Pressure and the band gap of HfSiO4 (I4_1/amd)

For HfSiO4 (I4_1/amd), the aim is a band gap of 8.97 eV within 0.01 eV, reached by varying the pressure. The runs use GLLB-SC in GPAW. A relaxation with PBEsol preceded these calculations and supplied the crystal structures. Calculations are available only at the settings 0, 3, 6 and 12 GPa.

Starting at 0 GPa, the calculation returns 8.81 eV. The value from the first run, made at the end of the available range, is too low. The search accordingly moves to the settings that remain on one side, beginning with 6 GPa, which gives 8.97 eV. This value lies within the tolerance of the target, so the search stops here.